**Share of N replaced by C as a control of the lattice parameter b in NbMoN2 (Pmm2)**

At which share of N replaced by C does the lattice parameter b of NbMoN2 (Pmm2) come to 2.9102 Å, within 0.0010 Å? We answer this with PET-OMAD-S calculations in UPET. Calculations are available only at 0, 6.25, 12.5 and 25 %.

We begin at 12.5 %, which gives 2.9066 Å. Since the result falls short of the target and the direction of change is not yet known, a second run follows at 6.25 %, yielding 2.9020 Å. The last step went the wrong way, so we try 25 % on the other side. This gives 2.9141 Å. Neither 12.5 % nor 25 % reaches 2.9102 Å within the tolerance, although the two neighbouring settings bracket it. A linear fit through both results gives about 18.5 %. The best available setting is 12.5 %, with 2.9066 Å.

In order of execution, the runs are as follows.

| share replaced (%) | b (Å) |
|---|---|
| 12.5 | 2.9066 |
| 6.25 | 2.9020 |
| 25 | 2.9141 |